The goal was to find, among 10 elemental crystals, a crystal with a Young's modulus of 1159.5 GPa, give or take 30.0 GPa. Candidates were calculated one by one with r2SCAN+rVV10 in VASP 6.6.1.

Below are the candidates together with their volume per atom, as found in earlier calculations.

```
candidate     volume per atom (Å³)
As (R-3m)                     21.9
Cu (fcc)                      11.4
Co (fcc)                      10.7
Rh (fcc)                      13.7
C (diamond)                    5.6
Te (Pmma)                     32.2
Sn (diamond)                  34.9
As (Pm-3m)                    19.7
Ge (diamond)                  22.8
Os (hcp)                      14.0
```

For elemental crystals, earlier results suggested that a larger volume per atom usually meant a lower Young's modulus, so the search followed that lead.

The search began with Ge, which gave 132.5 GPa. Too low, and the search moved to a smaller volume per atom, choosing C (5.6 Å³), which gave 1175.7 GPa. This was the crystal in question, since its value lay within the tolerance of the target.